### Which of the crystals of space group Fm-3m has the required maximum zone-centre phonon frequency without LO shift?

Which of 9 crystals of space group Fm-3m has a maximum zone-centre phonon frequency without LO shift of 174 cm⁻¹, to within 10 cm⁻¹? The maximum zone-centre phonon frequency without LO shift is calculated with PET-OMat-S in UPET, one candidate at a time.

Earlier calculations have provided the mean nearest-neighbour distance for every candidate. These are collected in the following table.

| candidate | mean nearest-neighbour distance (Å) |
|---|---|
| ScTaGe2S6 | 2.61 |
| Na3Bi | 3.34 |
| Ca3Cd | 3.51 |
| Au7Mo | 2.94 |
| MnZnF6 | 1.87 |
| NiCu3 | 2.46 |
| Al7Pt | 2.81 |
| Ba2SbAsS6 | 2.68 |
| AlAg7 | 2.91 |

Earlier results for crystals of space group Fm-3m show that those with a larger mean nearest-neighbour distance mostly have a lower maximum zone-centre phonon frequency without LO shift. We use this to guide the choice.

The first candidate is Na3Bi, whose maximum zone-centre phonon frequency without LO shift comes out at 147 cm⁻¹.

Too low, so a smaller mean nearest-neighbour distance is wanted. We take Au7Mo (2.94 Å), which yields 154 cm⁻¹.

The result is below the target. The next candidate should have a smaller mean nearest-neighbour distance, and AlAg7, at 2.91 Å, gives 179 cm⁻¹.

With this result we have found the crystal sought, and the search ends.